The question is which share of Se replaced by S brings the lattice parameter b of SiGeSn2Se8 (single layer) to 12.602 Å, within 0.030 Å. Calculations with MACE-MPA-0 in MACE answer it. Runs are available only at 0, 25, 50, 75 and 100 %.

First run, at 75 %: 12.470 Å. Since the value is too low and a single run gives no direction, the next run is at 100 %. Result: 12.339 Å.

By a linear estimate the target lies at about 50 %. The next run is at the nearest available setting, 50 %: 12.602 Å. The result lies within tolerance. Total: three runs.